Question: at which pressure does the lattice parameter a of ZrTaSiGe (Pmm2) reach 3.678 Å, within 0.004 Å? Calculations with PBE in GPAW are used to answer it. Only the following settings can be checked: 0, 4, 8 and 16 GPa.

Starting at 0 GPa yields 3.752 Å.

At this stage the value is too high. Given that pressure usually shortens the lattice parameters, 4 GPa is the setting to try. It returns 3.736 Å.

A straight line through the last two runs reaches the target at about 18.5 GPa. The nearest available setting is 16 GPa, which gives 3.679 Å.

That is within tolerance of the target, so the search stops here.